**Finding the share of Zn replaced by Mg that gives ZnSe (zinc blende) a chosen lattice parameter a**

For ZnSe (zinc blende), we search for the share of Zn replaced by Mg at which the lattice parameter a equals 5.997 Å within 0.010 Å. All runs use PBE in Quantum ESPRESSO 7.5. Runs are possible at 0, 25, 50, 75 and 100 %, and at no other setting.

The search begins at 0 %, which gives 5.731 Å. We start at the end of the available settings, and the value comes out too low. The remaining settings all lie on one side, so we take 25 % next and find 5.796 Å. We continue in the same direction to 50 % and get 5.862 Å. That moves toward the target but falls short, so the next run is at 75 %, which yields 5.930 Å. The linear estimate from the last two runs points to about 100 %. We run at 100 %, the closest available setting, and obtain 5.995 Å. We accept this result, since it falls within the tolerance around the target 5.997 Å. The search ends after five runs.